We want the biaxial strain in its plane at which the film height of GeSnBi4Te8 (single layer) comes to 11.037 Å, give or take 0.020 Å, and we are finding it with r2SCAN in VASP 6.6.1. Only 0, +1.2, +2.4 and +3.6 % are open to us as settings for the runs.

The first run, at 0 %, gives 11.158 Å.

A value that is too high from the very end of the range narrows things down to one side. Our next run therefore used +1.2 %, and it returned 11.028 Å. That result falls inside the tolerance, which completes the search.